Our goal was a lattice parameter c of 29.679 Å, within 0.020 Å, for Sc2AlGaN4 (R3m). The question was which pressure gave this, and we found out by calculation with PET-OMat-S in UPET. We could only run calculations at 0, 3, 6 and 9 GPa, so we limited the search to these settings.

The first run, at 6 GPa, gave 29.739 Å.

At this point the value was too high. We knew that pressure usually shortens the lattice parameters, so we chose 9 GPa as the next setting, on the side that this pointed to. It gave 29.615 Å.

Neither 6 GPa nor 9 GPa gave a result within the tolerance, although the target of 29.679 Å fell between them, and no setting lay between these two. The best we could do was 6 GPa, at 29.739 Å. Drawing a straight line between the two results, we estimated that the target would be reached at about 7.5 GPa.